Runs with r2SCAN in VASP 6.6.1 determine at which biaxial strain in the (0001) plane the density of V2WN3 (P3) equals 9.394 g/cm³, within 0.020 g/cm³. We can run calculations only at -1, 0, +1 and +2 %.

The search begins at 0 %, with a result of 9.251 g/cm³. The current result is too low, and stretching a crystal usually lowers its density. The next run therefore uses -1 % and yields 9.390 g/cm³. The result matches the target of 9.394 g/cm³ within the tolerance, and the search stops after two runs.